Target: a mean nearest-neighbour distance of 2.151 Å for Sr3ZrTi2O9 (P4/mmm), within 0.002 Å. The biaxial strain in the (001) plane is varied. Runs use rigid-ion Morse in LAMMPS. Runs are available only at -3, -1.5, 0, +1.5 and +3 %.

Starting at 0 % gives 2.137 Å. The value so far is too low. Since stretching a crystal usually moves its atoms apart, the next setting is +1.5 %. It gives 2.145 Å. A straight line through the two latest runs meets the target at about +2.6 %. At +3 %, the nearest setting, the run gives 2.154 Å. No setting meets the target. The target of 2.151 Å lies between the results for +1.5 % and +3 %, but neither is within the tolerance. The closest is +3 %, with 2.154 Å. A straight line between the two results reaches 2.151 Å at about +2.5 %.